Adjustment of the volume per atom of SmB5P (P4mm) by variation of strain along [001] under uniaxial stress

The aim is to find the strain along [001] under uniaxial stress at which the volume per atom of SmB5P (P4mm) reaches 11.92 Å³, within 0.02 Å³. This is determined by calculations with SevenNet-0 in SevenNet. Calculations are available only at 0, +1.2, +2.4 and +3.6 %.

The search was started at 0 %, where a value of 11.59 Å³ was obtained. It is known that stretching a crystal usually gives it more volume. Because the current value is too low, +2.4 % was chosen next, and it yielded 11.82 Å³. A straight line through the last two runs reaches the target at about +3.4 %. The nearest available setting, +3.6 %, gave 11.93 Å³. The required value of 11.92 Å³ is reproduced within the tolerance. No further settings were tried.